### Sc2Ge2Te5 (P-3m1): solving for the strain along [1-100] under uniaxial stress that yields a given volume per atom

We want to find the strain along [1-100] under uniaxial stress at which Sc2Ge2Te5 (P-3m1) has a volume per atom of 28.08 Å³, give or take 0.03 Å³. The runs use rev-vdW-DF2 in Quantum ESPRESSO. Only the following settings are available for runs: -4.5, -3, -1.5 and 0 %.

To begin, we calculate at -1.5 %. The result is 28.30 Å³.

The current result is too high. It is known that stretching a crystal usually gives it more volume, so the search continues with -4.5 %. This gives 27.90 Å³.

Drawing a straight line through the last two points puts the target near -3.2 %. We run at -3 %, the closest setting we can use, and get 28.09 Å³.

This meets the target within the tolerance. The search took three runs in total.

The table below lists every run described above, in the order they were carried out.

```
strain (%)  volume per atom (Å³)
-1.5                       28.30
-4.5                       27.90
-3                         28.09
```